### Locating a target minimum direct gap among crystals of three elements

The search concerns 10 crystals of three elements, of which one with a minimum direct gap of 1.50 eV (within 0.10 eV) is wanted. Each minimum direct gap is calculated separately with HSE06 in the unnamed plane-wave code. All calculations were performed on structures relaxed with r2SCAN. For every candidate, the mean atomic mass is already available, as listed below.

```
candidate  structure  mean atomic mass (u)
Cd3HgTe4        P3m1                 131.0
Ga7As6P          R3m                  69.2
Sc3InN4         C2/m                  38.2
LaLuSe3         Pnma                 110.2
BaCu2O2     I4_1/amd                  59.3
AlGa3Sb4        Amm2                  90.4
Mg5ZnO6         Amm2                  23.6
GaAlAs2        I-42d                  61.6
LiNbO3           R3c                  29.6
SrZnO2          Cmcm                  46.2
```

It is known from earlier results for crystals of three elements that the minimum direct gap is mostly smaller when the mean atomic mass is higher. The search is directed accordingly.

For BaCu2O2, taken first, the minimum direct gap is found to be 2.58 eV. This is too high, so a crystal with a higher mean atomic mass is taken next: AlGa3Sb4, with 90.4 u. It gives 0.90 eV. With a straight line through the last two results, the target is placed at a mean atomic mass of about 79.3 u. Of the candidates left, Ga7As6P is nearest, at 69.2 u, and the result is 1.51 eV. This crystal is therefore the one sought, and the search is ended.